Which of the 8 crystals of space group R-3m that contain cobalt reaches a density of 8.23 g/cm³, within 0.03 g/cm³? We answer this by calculating candidates one at a time with MEAM in LAMMPS. The following table lists the mean atomic mass of each candidate, known before the search.

```
candidate	mean atomic mass (u)
MnFeCo3Ni3	58.0
Co6Cu	59.6
FeCo	57.4
Co3Cu4	61.6
Fe2CoNi2	57.6
CoCu3	62.4
Mn2Fe3Co3	56.8
Al4Co	33.4
```

We let earlier results guide the search. For crystals of space group R-3m that contain cobalt, those with a higher mean atomic mass have mostly shown a higher density.

We started with Co6Cu, which gives 8.83 g/cm³. Too high. We therefore moved to a lower mean atomic mass and took Mn2Fe3Co3, with 56.8 u. It yields 8.09 g/cm³. A straight line through the last two results puts the target at a mean atomic mass of about 57.3 u. Of the remaining candidates, FeCo (57.4 u) comes nearest, and it gives 8.24 g/cm³. This is within the tolerance, so this crystal is the one sought.